The question was which of 9 crystals that contain nitrogen had a minimum direct gap of 0.970 eV, within 0.070 eV. I calculated the minimum direct gap for one candidate at a time with PBE in GPAW. I used structures that had been relaxed beforehand with PBEsol.

The table below gives the known mean atomic mass of each candidate.

```
candidate  structure  mean atomic mass (u)
YGa4BN6         P3m1                  38.6
AlGaIn2N4         Pm                  47.8
ScInN2         I-42d                  46.9
ScGaN2      I4_1/amd                  35.7
AlIn2N3       Cmc2_1                  49.8
GaN        rock salt                  41.9
LiSnNO        Pca2_1                  38.9
Na2TaNO6         R32                  33.7
AlGaIn6N8       P3m1                  56.1
```

In earlier results for crystals that contain nitrogen, the minimum direct gap was mostly smaller when the mean atomic mass was higher, which I used to pick the next candidate. The first candidate was LiSnNO, and its minimum direct gap came out as 1.571 eV. The result was above the target, so the next candidate needed a higher mean atomic mass. I chose ScInN2 (46.9 u), which gave 2.366 eV. The step to ScInN2 led away from the target, against expectation, so the mean atomic mass did not tell the whole story. The search continued. Since the value was too high, I went for AlGaIn6N8, with a higher mean atomic mass of 56.1 u. It came out at 0.382 eV. The result was below the target, so the next candidate needed a lower mean atomic mass. I chose AlIn2N3 (49.8 u), which gave 1.001 eV. That matched the target of 0.970 eV within the tolerance, which made this crystal the answer.